The question here is at which share of P replaced by Sb the bulk modulus of LiZnP (half-Heusler) reaches 56.58 GPa, within 1.00 GPa. I answered it with PBEsol calculations in VASP 6.6.1. I could run the calculations only at the following settings: 0, 25, 50, 75 and 100 %.

I began at 0 %, which gave 70.52 GPa. At the extreme setting used first, the result came out too high. This left settings on one side only, and the following run, at 50 %, gave 56.41 GPa. With this value inside the tolerance, I ended the search, having made two runs.